At which biaxial strain in the (0001) plane does the strain normal to the plane of GaInO3 (R-3) reach 0.96 %, within 0.20 %? Calculations with PET-MAD-S 1.6 in UPET 0.3.1 answer this. Only the settings -2.4, -1.2, +1.2 and +2.4 % are available for a run, and the search stays within them.

We start at +1.2 % and obtain −0.98 %. At this point the value is too low. The next run uses −1.2 %, because a crystal that is stretched in a plane usually gets thinner across it, and it gives 1.00 %. This meets the target of 0.96 % within the tolerance, after two runs in total. Between the runs, the value would equal 0.96 % exactly at about −1.15 %.